Using PBEsol in VASP 6.6.1, we go through 11 crystals of space group P4/mmm that contain iridium one at a time, looking for a maximum zone-centre phonon frequency without LO shift of 226.4 cm⁻¹ within 8.0 cm⁻¹.

Earlier calculations give us the mean nearest-neighbour distance of every candidate, listed below.

\begin{tabular}{lr}
\hline
candidate & mean nearest-neighbour distance (Å) \\
\hline
Ga2Ir & 2.560 \\
Al2CoIr & 2.498 \\
TiTaIr2 & 2.684 \\
Al3RhIr2 & 2.580 \\
CuIr & 2.623 \\
Ir2SiGe & 2.575 \\
TaRh2Ir & 2.723 \\
CuIr2W & 2.646 \\
IrRu & 2.684 \\
Cu2AgIr & 2.589 \\
Co2IrMo & 2.580 \\
\hline
\end{tabular}

Among crystals of space group P4/mmm that contain iridium, a larger mean nearest-neighbour distance mostly goes with a lower maximum zone-centre phonon frequency without LO shift, according to earlier results. That helps us pick the next candidate.

1. The first candidate is Cu2AgIr, and its maximum zone-centre phonon frequency without LO shift comes out as 247.0 cm⁻¹.
2. The value is too high. Going to a larger mean nearest-neighbour distance, the next candidate is CuIr at 2.623 Å, giving 254.5 cm⁻¹.
3. The result for CuIr moved away from the target, against the rule of thumb, so the mean nearest-neighbour distance is not all that counts. We carry on with the search. Since the result is above the target, we pick CuIr2W, with a larger mean nearest-neighbour distance of 2.646 Å. Result: 236.4 cm⁻¹.
4. That is too high, so next we take a crystal with a larger mean nearest-neighbour distance: TiTaIr2, whose mean nearest-neighbour distance is 2.684 Å. It gives 288.6 cm⁻¹.
5. TiTaIr2 does not follow the rule of thumb, as its result lies further from the target. So the mean nearest-neighbour distance alone does not settle it, and we continue. Since the result is above the target, we pick TaRh2Ir, with a larger mean nearest-neighbour distance of 2.723 Å. Result: 225.2 cm⁻¹.

This is the crystal we were looking for, found after five runs.